## Finding a target lattice parameter c for TaB2 (P6/mmm) by varying the pressure

Here we search for the pressure that gives TaB2 (P6/mmm) a lattice parameter c of 3.288 Å, with a tolerance of 0.002 Å, by running PBE calculations in CP2K. Runs are available at 0, 3, 6 and 9 GPa and at no other settings.

A first calculation at 3 GPa yields 3.307 Å.

Our current value is too high. Because pressure usually shortens the lattice parameters, the next run uses 6 GPa, and the result is 3.295 Å.

Drawing a straight line through the last two results, we expect the target near 7.8 GPa. We run at 9 GPa, the closest setting we can use, and get 3.283 Å.

This search does not succeed. The neighbouring settings 6 GPa and 9 GPa give results on either side of the target of 3.288 Å, but both are outside the tolerance. The closer result belongs to 9 GPa, at 3.283 Å. Joining the two results with a straight line, we would expect the target at about 7.8 GPa.